The aim of this part is to find the biaxial strain in its plane at which the mean nearest-neighbour distance of CrBrO (single layer) reaches 2.108 Å, to within 0.004 Å, using PBEsol calculations in Quantum ESPRESSO. Only the settings -3, -1.5, 0, +1.5 and +3 % were available for the runs.

The search begins at 0 %, where the result is 2.128 Å.

Physics gives a clear hint here: stretching a crystal usually moves its atoms apart. With the value too high, the next setting to try was -1.5 %, and it produced 2.110 Å. This is close enough to the target of 2.108 Å, so the search ended after two runs.